Calculations with PET-OMAD-S in UPET, made one candidate at a time, are used to find which of 11 crystals of space group Im-3m that contain ruthenium reaches an entropy at 298 K of 26.03 J/(K·mol of atoms), within 0.30 J/(K·mol of atoms). For each candidate, the mean nearest-neighbour distance has already been calculated. Those values are as follows.

| candidate | mean nearest-neighbour distance (Å) |
|---|---|
| RuOs3Si4 | 2.5366 |
| Sc3TiRu4 | 2.7104 |
| Sc4CuRu3 | 2.7477 |
| Al4Co3Ru | 2.4826 |
| Ru3OsSi4 | 2.5254 |
| Al4Ru3Os | 2.5800 |
| Ti4Be3Ru | 2.5664 |
| TiRu4Si3 | 2.5413 |
| Ti4BeRu3 | 2.6203 |
| ScTi3Ru4 | 2.6585 |
| Al4RuOs3 | 2.5880 |

For crystals of space group Im-3m that contain ruthenium, past results indicate that the mean nearest-neighbour distance and the entropy at 298 K tend to rise together. A larger mean nearest-neighbour distance therefore points to a higher entropy at 298 K, which informs the next choice.

We start with Sc4CuRu3, which gives 31.62 J/(K·mol of atoms).

The last result is too high. Going to a smaller mean nearest-neighbour distance means Al4RuOs3, with 2.5880 Å, and its result is 27.01 J/(K·mol of atoms).

Joining the last two results with a straight line gives a mean nearest-neighbour distance of about 2.5541 Å for the target, and among the remaining crystals Ti4Be3Ru (2.5664 Å) lies nearest. Its result is 21.81 J/(K·mol of atoms).

A linear estimate from the two latest results places the target at about 2.5839 Å in mean nearest-neighbour distance. Al4Ru3Os, at 2.5800 Å, is the closest remaining candidate, giving 25.86 J/(K·mol of atoms).

That settles it: this is the crystal that meets the target of 26.03 J/(K·mol of atoms).